At which biaxial strain in the (0001) plane does the isotopically pure lattice thermal conductivity at 300 K of AlBPN (P3m1) come to 164 W/(m K), within 3 W/(m K)? We run PBEsol calculations in VASP 6.6.1 to find out. At present the workflow accepts just the settings 0, +0.8, +1.6 and +2.4 %.

We begin with a run at +2.4 %, which gives 143 W/(m K). At the outermost setting the first run gives a value that is too low. The remaining candidates all lie on one side, and the next run, with +1.6 %, gives 163 W/(m K). This falls within the tolerance, which completes the search in two runs.